## Search among crystals that contain niobium for a wanted formation energy

This search went through 10 crystals that contain niobium to find one with a formation energy of −0.73 eV/atom, within 0.08 eV/atom, with the formation energy obtained for each candidate in turn from PBE calculations in VASP 6.6.1.

Before the search began, we collected the volume per atom of each candidate from earlier calculations, as shown in the table.

```
candidate	structure	volume per atom (Å³)
TiNbGe2	Pmm2	16.712
NbVS4	Cmmm	19.145
Hf2TaNbC4	Imm2	11.830
HfNbGe2O8	C222	12.860
Nb3Si	Cu3Au type	16.801
Sr2HfNbO6	I4/m	13.633
NbPt2	Immm	16.075
Nb3Al8	C2/m	16.204
ZrTaNbN3	Imm2	11.226
TaNbSbAs	Pc	19.608
```

We used a trend seen in earlier results for crystals that contain niobium: a larger volume per atom mostly went with a higher formation energy. We started with HfNbGe2O8, which gave −2.24 eV/atom. Since the value was too low, the next candidate had a larger volume per atom. This was TiNbGe2, with a volume per atom of 16.712 Å³, and it gave −0.34 eV/atom. A linear estimate from the last two results placed the target near a volume per atom of 15.921 Å³. The closest remaining candidate was NbPt2 (16.075 Å³), which gave −0.72 eV/atom. This was the crystal we had been looking for, and the search ended there.